The task is to find the strain along [110] under uniaxial stress that brings the minimum optical phonon frequency of GeO2 (rutile) to 144.6 cm⁻¹, within 0.6 cm⁻¹. Each run is a calculation with LDA in the unnamed plane-wave code. Runs are possible only at the settings -2, -1, 0, +1 and +2 %.

At -1 %, the calculation gives 147.7 cm⁻¹. The value exceeds the target. We do not yet know the direction of change, so a second run is made at -2 %. The result is 144.2 cm⁻¹. The result agrees with the target 144.6 cm⁻¹ within the tolerance. We stop after two runs.